A target Fermi velocity among crystals that contain germanium

Which of 10 crystals that contain germanium has a Fermi velocity of 7.16 ×10⁵ m/s, to within 0.30 ×10⁵ m/s? The Fermi velocity is calculated with LAK in VASP, one candidate at a time.

The table lists the mean nearest-neighbour distance for each candidate, taken from earlier calculations.

```
candidate,structure,mean nearest-neighbour distance (Å)
Pt2Ge,I4/mmm,2.5691
Li2CuGe,F-43m,2.5823
TaGe,zinc blende,2.5593
HfSiGe2,P-4m2,2.5251
CoNiSiGe,Pmm2,2.3719
GeSn,I-4m2,2.8958
Li2AuGe,F-43m,2.7026
IrRuSiGe,P4mm,2.5627
NiGe,CsCl type,2.5782
Hf2SiGe,Pmmm,2.7292
```

Earlier results for crystals that contain germanium show that those with a larger mean nearest-neighbour distance mostly have a higher Fermi velocity. This guides the choice here, though the rule is drawn from crystals that contain germanium only.

GeSn is calculated first and gives 12.31 ×10⁵ m/s. That is too high, so next comes a crystal with a smaller mean nearest-neighbour distance: Li2AuGe, at 2.7026 Å. It gives 10.08 ×10⁵ m/s. Since the value is too high, NiGe is chosen for its smaller mean nearest-neighbour distance of 2.5782 Å. Its result is 7.03 ×10⁵ m/s. The crystal matches the target of 7.16 ×10⁵ m/s, so no further crystals need checking.